## Searching crystals that contain zinc for a target formation energy

The task is to find, among 13 crystals that contain zinc, a crystal with a formation energy of -1.7088 eV/atom, within 0.0700 eV/atom. Each candidate is calculated in turn with PBEsol in VASP.

We already have the mean atomic mass for all candidates, as listed below.

| candidate | structure | mean atomic mass (u) |
|---|---|---|
| CaZn2AsP | P3m1 | 55.35 |
| Rb4ZnHgCl8 | Pm | 63.67 |
| Zn3Ni | Cu3Au type | 63.71 |
| MgZnGeO4 | Cm | 32.33 |
| Zn2Ge2SbAsP2 | P1 | 66.83 |
| Zn3BeO4 | P3m1 | 33.64 |
| MnZnAs | P4/nmm | 65.08 |
| MgZn4Se4S | Imm2 | 63.38 |
| ZnCdSn2As4 | I-4 | 89.36 |
| MgZnCd2S4 | R3m | 55.34 |
| MgZnAgSb | F-43m | 79.83 |
| MgZnSe2 | I-42d | 61.91 |
| Zn6Ni5Au | Pmmm | 73.56 |

In earlier results for crystals that contain zinc, mean atomic mass and formation energy mostly rise together: a higher mean atomic mass tends to mean a higher formation energy.

The first candidate is MgZnCd2S4, with a formation energy of -0.8464 eV/atom. That is too high, so the next candidate should have a lower mean atomic mass: Zn3BeO4, with 33.64 u. It gives -1.7146 eV/atom. That is a hit: Zn3BeO4 gives -1.7146 eV/atom, close enough to -1.7088 eV/atom, found after two runs.